Matching a required minimum direct gap within films that contain arsenic

Which of 15 films that contain arsenic has a minimum direct gap of 0.65 eV, within 0.07 eV? The minimum direct gap is calculated with PBEsol in VASP 6.6.1, one candidate at a time. In the following table, the mean nearest-neighbour distance known from earlier calculations is shown for each candidate.

```
candidate          crystal structure    film  mean nearest-neighbour distance (Å)
Cd2As2O7(110)                   C2/m  16.4 Å                                1.802
Al2InAs3(100)                  I-4m2   6.2 Å                                2.493
Ga4InAs2P3(11-20)                R3m   7.9 Å                                2.373
Al6SbAs5(10-10)                 P31m  18.3 Å                                2.461
Ga2InAs2P(11-20)                P3m1   4.0 Å                                2.386
AlGaAsN(11-20)                   R3m   3.5 Å                                1.967
Al2AsP(010)                   Pmc2_1   6.8 Å                                2.378
Li6SbAs(10-10)                  R-3m   3.9 Å                                2.494
Ga3As2P(10-10)                P6_3mc  10.2 Å                                2.378
AlIn2Sb2As(11-20)               P3m1   8.9 Å                                2.650
In5Sb3AsP(11-20)                 R3m   8.9 Å                                2.674
Sb4AsPS4(010)                     Cm   5.9 Å                                2.390
Al2AsN(010)                       Cm   7.1 Å                                1.990
AlIn4AsP4(11-20)                 R3m   8.3 Å                                2.481
CaAgAs(11-20)               P6_3/mmc   8.8 Å                                2.675
```

The choice is guided by earlier results for films that contain arsenic, in which the minimum direct gap is mostly smaller where the mean nearest-neighbour distance is larger.

1. For Ga3As2P(10-10), the first candidate, a minimum direct gap of 0.94 eV is calculated.
2. The value exceeds the target. Next, Li6SbAs(10-10) is chosen for its larger mean nearest-neighbour distance (2.494 Å), and 0.25 eV is obtained.
3. A straight line through the last two results puts the target at a mean nearest-neighbour distance of about 2.427 Å. Of the remaining candidates, Al6SbAs5(10-10) comes nearest (2.461 Å) and gives 1.36 eV.
4. As the value lies above the target, Al2InAs3(100) is selected, having a larger mean nearest-neighbour distance of 2.493 Å. It gives 0.64 eV.

This is the crystal that was sought, and the search ends after four runs.